## Locating the share of B replaced by Al that gives BP (zinc blende) a chosen volume per atom

For BP (zinc blende), the question is which share of B replaced by Al gives a volume per atom of 20.561 Å³, to within 0.400 Å³. It is answered with PBEsol calculations in ABINIT 10.8.3. Runs can be performed only at 0, 25, 50, 75 and 100 %.

A first run at 25 % yields 13.675 Å³.

The value is too low. With only one run the direction is unknown, so a second run follows at 50 %, giving 15.693 Å³.

Moving on in the same direction to 75 % gives 17.982 Å³.

Not yet far enough, so the search continues to 100 %, which gives 20.446 Å³.

With 20.446 Å³ at 100 %, the target of 20.561 Å³ is reached after four runs.